# Finding the biaxial strain in the (001) plane that gives In3Bi2Sb (Pmm2) a wanted volume per atom

Here we search for the biaxial strain in the (001) plane that gives In3Bi2Sb (Pmm2) a volume per atom of 30.172 Å³, within 0.030 Å³, using PBE+D3 in CP2K. Keep in mind that runs can be done at -2, -1, 0 and +1 % and nowhere in between.

A first run at 0 % gives 30.499 Å³. Because stretching a crystal usually gives it more volume, a value that is too high points to -2 %. That run gives 30.186 Å³. That is close enough to the target of 30.172 Å³, and we are done after two runs.